The aim was to find the biaxial strain in the (001) plane that brings the band gap of WMoO6 (P4cc) to 1.319 eV, within a tolerance of 0.009 eV, on the basis of rSCAN calculations carried out in VASP. Prior to these calculations, all structures were relaxed with PBEsol. Runs can be carried out only at -2.4, -1.6, -0.8 and 0 %, with no intermediate settings.

At 0 %, the initial run returns 1.141 eV. With the first run placed at one end of the range of settings and its result too low, all remaining candidates lie on a single side. Among them, -0.8 % comes next, and it gives 1.209 eV.

A straight line through the last two runs reaches the target at about -2.09 %. The nearest available setting is -2.4 %, which gives 1.315 eV. Since this is within the tolerance, the search is complete after three runs.

A full record of these runs, arranged in the order in which they were performed, is given in the table that follows.

| strain (%) | band gap (eV) |
|---|---|
| 0 | 1.141 |
| -0.8 | 1.209 |
| -2.4 | 1.315 |